The question here is which of 11 crystals that contain palladium has a degree of spin polarisation near the Fermi level of 18.6 %, within 2.0 %, where the degree of spin polarisation near the Fermi level is calculated with PBEsol in VASP one candidate at a time.

The table below collects the volume per atom for every candidate, taken from earlier calculations.

| candidate | volume per atom (Å³) |
|---|---|
| MnFePd3Pt3 (Amm2) | 14.265 |
| Fe2Ni2PdPt3 (Cmmm) | 13.112 |
| CoPdB (Fmmm) | 10.079 |
| CoNi2Pd (P3m1) | 11.655 |
| MnCoNiPd (P4mm) | 12.258 |
| MnNi2Pd2Pt3 (Cmmm) | 13.558 |
| MnPdSi (P-62m) | 13.207 |
| CoPd (CsCl type) | 12.844 |
| Mn5Co4Pd (P4/m) | 11.774 |
| Co3Ni3Pd (R3) | 11.045 |
| Mn2Fe2Ni3Pd (P4mm) | 11.890 |

Among crystals that contain palladium, a larger volume per atom has mostly gone together with a lower degree of spin polarisation near the Fermi level in earlier results. We use this to choose the next candidate.

1. Starting with MnFePd3Pt3, the degree of spin polarisation near the Fermi level is 2.7 %.
2. Below target. A candidate with a smaller volume per atom is taken: MnPdSi, volume per atom = 13.207 Å³, giving 23.5 %.
3. Fitting a straight line through the two most recent results gives a volume per atom of about 13.456 Å³, and the nearest remaining candidate, MnNi2Pd2Pt3 at 13.558 Å³, yields 21.2 %.

The search is closed without a match. In the course of three runs, the computed results and the search rule together indicated that the crystal we want should have a volume per atom between 13.558 Å³ and 14.265 Å³, yet none of the candidates still left to try has a volume per atom in that span. The closest we came was with MnNi2Pd2Pt3, at 21.2 %.